Candidate selection for a required volume per atom among crystals with the zinc-blende structure

Which of 12 crystals with the zinc-blende structure has a volume per atom of 25.4 Å³, within 0.8 Å³? Candidates are calculated one by one, using AFQMC in the unnamed plane-wave code. For guidance, the mean atomic mass of each candidate, already known, is tabulated below.

\begin{tabular}{lr}
\hline
candidate & mean atomic mass (u) \\
\hline
BeSe & 44.0 \\
GaSb & 95.7 \\
CdTe & 120.0 \\
MgS & 28.2 \\
BeTe & 68.3 \\
InP & 72.9 \\
BeO & 12.5 \\
BeS & 20.5 \\
SiGe & 50.4 \\
CdSe & 95.7 \\
ZnS & 48.7 \\
MgTe & 76.0 \\
\hline
\end{tabular}

Past results for crystals with the zinc-blende structure suggest that a higher mean atomic mass mostly means a larger volume per atom, and this is used to guide the search.

The first candidate is CdTe, with a volume per atom of 34.3 Å³. The value exceeds the target. We therefore moved to MgTe, whose mean atomic mass is lower at 76.0 u, and obtained 33.4 Å³. Since the value is too high, the search moves to a lower mean atomic mass and takes BeSe (44.0 u), which yields 16.9 Å³. The last two results, joined by a straight line, point to a mean atomic mass of about 60.5 u. BeTe, with 68.3 u, is the closest remaining candidate and gives 22.3 Å³. From the last two results, a linear estimate puts the target at a mean atomic mass of roughly 82.2 u. Among those left, InP is nearest with 72.9 u. It yielded 25.2 Å³. That matches the target of 25.4 Å³, so this is the crystal being looked for.